For InB7P8 (Pmm2), we seek the pressure that yields a lattice parameter b of 6.46 Å to within 0.03 Å, by means of PBE+D3(BJ) calculations in VASP 6.6.1. The search is restricted to the discrete settings 0, 1.5, 3 and 6 GPa.

At 0 GPa, the first run returns 6.88 Å. The present value is too high. Because pressure usually shortens the lattice parameters, the appropriate next setting is 1.5 GPa, and this yields 6.63 Å. A linear estimate based on the last two runs places the target near 2.5 GPa. The closest setting available is 3 GPa, which yields 6.45 Å. The target is reproduced within the tolerance, and the search terminates at this point.